We want the strain along [010] under uniaxial stress at which the minimum direct gap of SiGeO4 (Cmmm) reaches 2.60 eV, within 0.01 eV. optB88-vdW calculations in CP2K answer this. We can run the calculation only at 0, +1, +2 and +3 %.

We start at +2 %. The result is 2.44 eV.

We fall short of the target. A second run at 0 % shows the direction. It gives 2.60 eV.

This is close enough. We end the search here.